Among 14 crystals that contain indium, the aim is one with a mean nearest-neighbour distance of 2.640 Å, within 0.030 Å. Candidates are calculated one after another with LDA in Quantum ESPRESSO 7.5. For every candidate, the mean atomic mass is known in advance:

```
candidate            mean atomic mass (u)
Li2InAg (F-43m)                        59
ZrInCu2 (Heusler)                      83
GaInN2 (P3m1)                          53
NaInSe2 (R-3m)                         74
AlIn2P3 (Imm2)                         58
Al2InAsP4 (P3m1)                       46
ScGa2InN4 (P-42m)                      44
InCuO (Cmme)                           65
Y3InC (Pm-3m)                          79
In4SbAs2P (R3m)                        95
Sc3InN4 (Cmmm)                         38
In2O3 (R-3c)                           56
ZnIn2AgPt4 (P4/mmm)                   148
GaInO3 (R3c)                           47
```

Among crystals that contain indium, a higher mean atomic mass has mostly gone with a larger mean nearest-neighbour distance in earlier results. That guided the choice here.

First candidate: AlIn2P3, giving 2.404 Å.

Too low. I moved to a higher mean atomic mass with Y3InC (79 u), which gives 2.607 Å.

The linear estimate from the last two results is a mean atomic mass of about 82 u. The closest remaining candidate is ZrInCu2, at 83 u, giving 2.714 Å.

The search is done and did not find the crystal. Judging from the rule and the three runs made, it should have a mean atomic mass between 79 u and 83 u, and none of the candidates not yet tried lies between those values. Of what was computed, Y3InC came closest at 2.607 Å.